**A search over biaxial strain in the (100) plane for a chosen mean nearest-neighbour distance of Ge2Bi2Te5 (Cm)**

For Ge2Bi2Te5 (Cm), the question was at which biaxial strain in the (100) plane its mean nearest-neighbour distance would equal 2.9010 Å, to within 0.0006 Å. Runs with PBEsol in CP2K were made to answer it. Runs could be performed only at -2, -1, 0, +1 and +2 %.

A first run was made at 0 % and gave 2.9022 Å.
The value so far was too high. Since stretching a crystal usually moves its atoms apart, the next run used −1 %, which gave 2.9007 Å.
This was within the tolerance, and the search ended there.
According to an interpolation between the runs, exactly 2.9010 Å corresponded to about −0.80 %.